The aim was to find the thickness of a film with (001) faces at which the band gap of MgF2 (rutile) reached 5.845 eV, within 0.010 eV. This was answered with rVV10 calculations in VASP 6.6.1. These calculations used structures relaxed previously with PBEsol. Only the settings 4.6, 7.6, 10.7 and 13.7 Å were available for the runs.

The search began at 7.6 Å, which gave 5.683 eV. Too low so far. One run alone could not show the direction, and a second was made at 10.7 Å, with 5.809 eV. This moved toward the target without reaching it, so the search went further, to 13.7 Å, which gave 5.846 eV. The result fell within the tolerance, and no further runs were needed.